Candidates from crystals of three elements with a prescribed band gap

This section describes a search among 10 crystals of three elements for a band gap of 0.61 eV (tolerance 0.06 eV). Candidates were calculated sequentially with PBE in PySCF 2.15.1. All calculations used structures that had been relaxed beforehand with LDA. Known values of mean atomic mass for the candidates are collected in the table below.

```
candidate,mean atomic mass (u)
CaTiO3 (cubic perovskite),27.2
Sc3InN4 (Pm-3m),38.2
CdPbTe2 (P3m1),143.7
NbPt2Si3 (Pmc2_1),94.6
Al3AsP2 (P3m1),36.3
HfGeO4 (Cmmm),52.5
BaTiO3 (P4mm),46.6
Al2AsP (P3m1),40.0
B2SbP (P-4m2),43.6
AlB2N3 (P6_3mc),15.1
```

Previous results for crystals of three elements show a general tendency for the band gap to be smaller when the mean atomic mass is higher, and candidates were chosen with this in mind.

The first candidate is AlB2N3, for which the band gap comes out at 3.81 eV. The value lies above the target. The next candidate, CdPbTe2, has a higher mean atomic mass of 143.7 u and yields 0.58 eV. This is the crystal sought, identified after two runs.